For NiAu3 (Cu3Au type), the aim was to find the pressure at which the Fermi velocity came to 5.152 ×10⁵ m/s, to within 0.020 ×10⁵ m/s. This was done by calculations with PBEsol, using GPAW. Calculations could be performed at 0, 2, 4, 6 and 8 GPa, and at these settings alone.

A first run was made at 0 GPa. It gave 4.714 ×10⁵ m/s. A value that was too low came from the first run, which had used the outermost setting. This left settings on a single side, and the run with 4 GPa that came next gave 4.938 ×10⁵ m/s.

By a linear estimate through the last two points, the target lay at about 7.8 GPa. At 8 GPa, the nearest setting that could be used, the result was 5.146 ×10⁵ m/s. The result was therefore close enough to the target of 5.152 ×10⁵ m/s, and no further runs were made.